The question here is which thickness of a film with (10-10) faces sets the mean nearest-neighbour distance of Ir (hcp) to 2.6779 Å, within 0.0020 Å, and we answer it with PBE calculations in VASP 6.6.1. Only the settings 7.1, 9.5, 11.9 and 14.3 Å are open to calculation.

The search begins at 14.3 Å, where the result is 2.6918 Å. A first result above the target at the outermost setting leaves only one direction open. The search therefore turns to 11.9 Å and finds 2.6867 Å. The last step goes the right way but not far enough, so we continue to 9.5 Å and obtain 2.6776 Å. With this value inside the tolerance, no further run is needed.